We determine the biaxial strain in the (001) plane at which the volume per atom of Ca6GeSnO2 (P4/mmm) reaches 21.36 Å³, within 0.08 Å³, using PBE+D3(BJ) calculations in VASP. Calculations are available only at -1.2, 0, +1.2 and +2.4 %.

The calculation at 0 %, the starting point, gives 21.13 Å³. It is known that stretching a crystal usually gives it more volume. As the result was too low, the search moved to +1.2 % and obtained 21.53 Å³. Between 0 % and +1.2 %, two adjacent settings, the result passes through 21.36 Å³ without either run falling within the tolerance. The search thus ends without a match. The nearest result, 21.53 Å³, belongs to +1.2 %, and interpolation places the target at about +0.7 %.